Calculations with MACE-MPA-0 in MACE 0.3.16 were used to find the pressure giving La2AlGaO6 (R-3) a density of 6.87 g/cm³, within 0.03 g/cm³. No runs were possible between or beyond the listed settings, which were 0, 5, 10, 15 and 20 GPa.

At 10 GPa, the first run gave 7.05 g/cm³. The value so far was too high. Since pressure raises the density, the next run used 0 GPa, which gave 6.71 g/cm³.

From the last two runs, a linear estimate pointed to about 4.7 GPa. At 5 GPa, the nearest setting available, the result was 6.89 g/cm³. This was close enough to 6.87 g/cm³, and the search was closed after three runs.

A record of all runs, in the order in which they were performed, is given below.

```
pressure (GPa),density (g/cm³)
10,7.05
0,6.71
5,6.89
```